Which biaxial strain in the (111) plane gives SrGeO3 (cubic perovskite) a volume per atom of 11.28 Å³? A result within 0.03 Å³ counts as a hit. Runs are made with PET-OMat-S in UPET. The calculations can be done only at -3.6, -2.4, -1.2 and 0 %.

The first setting tried is 0 %. It yields 11.49 Å³. The result so far is too high. We know that stretching a crystal usually gives it more volume. So the next run uses −2.4 %. It gives 11.05 Å³. The last two runs give a linear estimate of about −1.1 %. The nearest available setting is −1.2 %. There we get 11.27 Å³. The tolerance is met. The search took three runs in total.